We have 13 crystals that contain phosphorus, and we want the one whose band gap comes to 1.332 eV, give or take 0.050 eV. Each candidate gets its own HSE06@PBE calculation in GPAW. We took the structures as relaxed with r2SCAN and did not relax them again. To guide the choice we have the mean atomic mass for all candidates, as listed here.

| candidate | mean atomic mass (u) |
|---|---|
| AlInP2 (P-4m2) | 50.9 |
| Al2Ga3InP6 (C2) | 47.0 |
| AlIn2AsP2 (P3m1) | 65.6 |
| Al2GaInSb2P2 (Cm) | 68.0 |
| Al2Ga4AsP5 (P1) | 46.9 |
| BeCdSn2P4 (I-4) | 60.3 |
| AlGa3InAs4P (Cm) | 68.2 |
| Al2PO5 (P-1) | 20.6 |
| Al2InP3 (Pmm2) | 43.6 |
| AlIn2P3 (Cc) | 58.3 |
| Ga5AsP4 (Cm) | 54.7 |
| AlB2PN2 (P3m1) | 17.9 |
| RuP2 (Pnnm) | 54.3 |

Among crystals that contain phosphorus, earlier results show that a higher mean atomic mass mostly comes with a smaller band gap. This guides which candidate we try next. We begin with BeCdSn2P4. The calculation gives 1.526 eV. The result exceeds the target, so a higher mean atomic mass is needed. Al2GaInSb2P2 has 68.0 u and gives 0.620 eV. As the result falls short of the target, AlIn2AsP2, with a lower mean atomic mass of 65.6 u, is calculated next and gives 1.330 eV. This is the crystal we were looking for, so the search ends here.